Calculations with PBE in SIESTA are used to find, among 11 crystals of two elements, a crystal with a volume per atom of 16.08 Å³, within 0.80 Å³. The candidates are treated one at a time. The mean atomic mass of each candidate is already known and is listed in the following table.

| candidate | structure | mean atomic mass (u) |
|---|---|---|
| NbRh | P4/mmm | 97.9 |
| NiS | NiAs type | 45.4 |
| VO2 | I4/m | 27.6 |
| SiO2 | R32 | 20.0 |
| Cu2O | Pn-3m | 47.7 |
| Fe2O3 | R-3c | 31.9 |
| NaHg | P4/mmm | 111.8 |
| BN | zinc blende | 12.4 |
| SnSe | Pnma | 98.8 |
| TiAu | WC type | 122.4 |
| Tl2S | CdI2 type | 146.9 |

Earlier results for crystals of two elements show that those with a higher mean atomic mass mostly also have a larger volume per atom. This tendency guides the choice of candidates here. The calculation for Tl2S, taken first, gives 27.79 Å³. To lower the result, a candidate with a lower mean atomic mass is selected, namely Cu2O (47.7 u). It yields 11.21 Å³. Since the result falls short of the target, the next candidate is chosen with a higher mean atomic mass. This is SnSe, with a mean atomic mass of 98.8 u, and its calculation yields 28.14 Å³. Since the result exceeds the target, the next candidate is chosen with a lower mean atomic mass. This is NbRh, with a mean atomic mass of 97.9 u, and its calculation yields 16.08 Å³. The result matches the target of 16.08 Å³ within the tolerance, so this crystal is identified as the one sought.